We search for the pressure at which the band gap of CaHf2PbO6 (Amm2) reaches 3.43 eV within 0.02 eV, computing each run with r2SCAN in GPAW. The setup permits runs at 0, 2.5, 5 and 10 GPa. No intermediate or further settings enter the calculation.

We begin with a run at 0 GPa. It gives 3.74 eV. The first run uses the outermost setting and returns a value that is too high, so every remaining candidate lies on one side of it. The next run uses 5 GPa and gives 3.59 eV. From a linear estimate through the last two points, the target lies at about 10.3 GPa. At the nearest setting, 10 GPa, we find 3.43 eV. We accept 10 GPa, which gives 3.43 eV and thus meets the target after three runs.